**Crystals that contain thallium: screening by band gap**

Which of 12 crystals that contain thallium has a band gap of 0.67 eV, within 0.08 eV? Candidates are calculated one at a time with PBEsol in the unnamed plane-wave code. Already available for every candidate is the mean atomic mass, listed here.

```
candidate          structure  mean atomic mass (u)
Na2GaTlF6              Fm-3m                  43.4
TlInTe2               I4/mcm                 143.6
TlBiS2                  R-3m                 119.4
Tl5Te3                I4/mcm                 175.6
TlSe                   Pm-3m                 141.7
TlMnCl3     cubic perovskite                  73.1
TlBiSe2                 R-3m                 142.8
Rb2TlRhF6              Fm-3m                  59.2
TlSnI3                  Cmcm                 140.8
Rb2LiTlBr6             Fm-3m                  86.2
TlCl3                   Pnma                  77.7
Cs2TlAsI6              Fm-3m                 130.7
```

For crystals that contain thallium, past results show a higher mean atomic mass usually together with a smaller band gap. Candidates are picked accordingly.

Na2GaTlF6 is calculated first and gives 3.39 eV. Too high. Next is TlInTe2, which has a higher mean atomic mass (143.6 u), giving 0.27 eV. The linear estimate from the last two results is a mean atomic mass of about 130.8 u. Of the crystals left, Cs2TlAsI6, at 130.7 u, is nearest, and it gives 0.60 eV. Close enough to 0.67 eV. This crystal is the one, found after three runs.